# Finding the biaxial strain in the (001) plane that gives Ba2TiPbO6 (Fm-3m) a target minimum direct gap

To find the biaxial strain in the (001) plane that brings the minimum direct gap of Ba2TiPbO6 (Fm-3m) to 1.82 eV (within 0.02 eV), I ran a series of PBE calculations in GPAW. The crystal structures come from a prior PBEsol relaxation. The only settings I can do runs at are -3.6, -2.4, -1.2 and 0 %.

At 0 % the first calculation gives 1.67 eV. A run at one limit of the range gave a value that is too low. The search can only move inward from there. Next comes -2.4 %, with a result of 1.96 eV. The straight line through the last two results hits the target around -1.2 %. The closest setting is -1.2 %, and that gives 1.81 eV. That falls inside the tolerance, and the search took three runs in total.